A search over the strain along [0001] under uniaxial stress for a target mean nearest-neighbour distance of NaLiNb2O6 (R3)

The target is a mean nearest-neighbour distance of 1.979 Å for NaLiNb2O6 (R3), with a tolerance of 0.001 Å. The setting to be varied is the strain along [0001] under uniaxial stress. All runs use SevenNet-0 in SevenNet. Only the settings -3, -1.5, 0, +1.5 and +3 % can be computed. Values between them are not available.

At 0 %, the starting point, the value is 1.977 Å.

The value is below the target. The direction to move is not yet known, so we try +3 %. The result is 1.971 Å.

A linear estimate from the last two results points to about -1.0 %. We take the closest setting, -1.5 %, and obtain 1.979 Å.

This lies within the tolerance of the target, so the search ends.